We want the thickness of a film with (001) faces at which Fe (bcc) has a net spin moment per atom of 2.44 μB. A tolerance of 0.02 μB is allowed. The runs use PBEsol in VASP. Only 4.3, 7.2, 10.1 and 12.9 Å can be used as settings.

The search begins at 4.3 Å, where the value is 2.76 μB. The first run used the setting at one end of the range, and its value came out too high. Only settings on one side remain, so 7.2 Å is next. It gives 2.56 μB. Not far enough yet. The next run goes on to 10.1 Å. It gives 2.43 μB. The result lies within the tolerance, so the search is over.